### TiSnO4 (Pnc2): setting the minimum direct gap by strain along [010] under uniaxial stress

This entry tracks a search over strain along [010] under uniaxial stress for TiSnO4 (Pnc2). The target is a minimum direct gap of 5.08 eV within 0.01 eV, and each run uses GLLB-SC in GPAW. Structures were relaxed beforehand with PBE. Runs can be done at -2.4, -1.6, -0.8 and 0 % only.

The search starts at 0 %, which gives 5.15 eV. With the starting run at the edge of the range and its value too high, all remaining candidates lie on one side. Result for -0.8 %: 5.11 eV. Fitting a straight line to the last pair of runs points to about -1.40 %. At -1.6 %, the nearest setting on offer, the result is 5.08 eV. This meets the tolerance. Search finished.